The question is which pressure brings the band gap of Cd4SeS3 (Cm) to 0.871 eV, within 0.010 eV. Calculations with PBE in GPAW answer it. The set of possible settings is limited to 0, 2, 4 and 6 GPa.

At 4 GPa, the first result is 1.022 eV. The result lies above the target. With one point, the trend is unknown. The next run, at 2 GPa, gives 0.956 eV. A straight line through the last two runs reaches the target near −0.6 GPa. The nearest available setting is 0 GPa. It gives 0.878 eV. This meets the target of 0.871 eV within the tolerance. The search stops after three runs.